Among 13 crystals of four elements, we look for an elastic constant C13 of 86 GPa within 4 GPa, computing each candidate with PET-OMAD-S+D3(BJ) in UPET 0.3.1. The table below lists the volume per atom of each candidate from earlier calculations.

```
candidate    structure  volume per atom (Å³)
Mg2SiSnN4          I-4                  12.0
Y2Sc2AlN5          R3m                  11.5
ScAl2InN4        P-42m                  12.3
AlGaInP3          P3m1                  21.3
WMoTe2S2         P-6m2                  19.3
Sc2Al3GaN6        P3m1                   9.2
InAs3Se3S3         R3m                  20.5
BiSb3Te2Se4        R3m                  26.8
RbMg2AsSe        I-4m2                  30.7
YScAl2N4          R-3m                  10.2
YAl2GaN4         P-42m                  12.2
Mo2TeSe2S          R3m                  18.9
Y2Al2In3N7         R3m                  11.6
```

Among crystals of four elements, a larger volume per atom has mostly gone together with a lower elastic constant C13 in earlier results, and the search makes use of this.

Candidate one is Mo2TeSe2S, which yields 29 GPa.

The result lies below the target. We move to a smaller volume per atom and choose YScAl2N4 (10.2 Å³), which yields 84 GPa.

With its value inside the tolerance around the target of 86 GPa, this crystal completes the search after two runs.